Screening crystals of four elements for a given minimum direct gap

Among 9 crystals of four elements, the search looks for a minimum direct gap of 2.161 eV, allowing 0.100 eV. Each candidate is calculated separately with r2SCAN in VASP. The crystal structures were relaxed beforehand with PBE. The following table gives the mean atomic mass of each candidate, known before the search.

```
candidate,structure,mean atomic mass (u)
Mg2ScGa3O8,Cm,31
Al2In3Sb3P2,Imm2,83
Ti2SnPb3O9,P4/mmm,65
TiSiSn2O8,C2/m,37
SnPb5Se2S4,C2/m,120
BaTi2PbO6,Pmm2,54
Li2TaNbO6,Pmm2,38
ScTaPd2Sn2,R3m,113
LaTaSi2O8,I-4m2,42
```

Previous results on crystals of four elements indicate that the minimum direct gap is mostly smaller when the mean atomic mass is higher. This trend directs the search. For BaTi2PbO6, the first candidate, the minimum direct gap is 2.978 eV. This is too high, so the next candidate has a higher mean atomic mass: Al2In3Sb3P2, with 83 u. It gives 0.468 eV. A straight line through the two latest results gives a mean atomic mass of about 63 u. Ti2SnPb3O9 comes nearest with 65 u, and its result is 2.123 eV. With this result inside the tolerance, the crystal is identified and the search is complete after three runs.